**The pressure at which WMoO4 (Cm) reaches a target change in volume per atom**

Runs with PBE+D3(BJ) in GPAW are used to find the pressure at which WMoO4 (Cm) has a change in volume per atom of −4.3 %, to within 0.2 %. Calculations are available only at the following settings: 1, 2, 3 and 4 GPa.

A first calculation at 1 GPa gives −1.7 %. The search proceeds to 3 GPa and obtains −4.3 %. This follows from the first run, made at the edge of the range, having returned too high a value, which left only one side to explore. This value is acceptable, being within the tolerance, and the search concludes with two runs in all.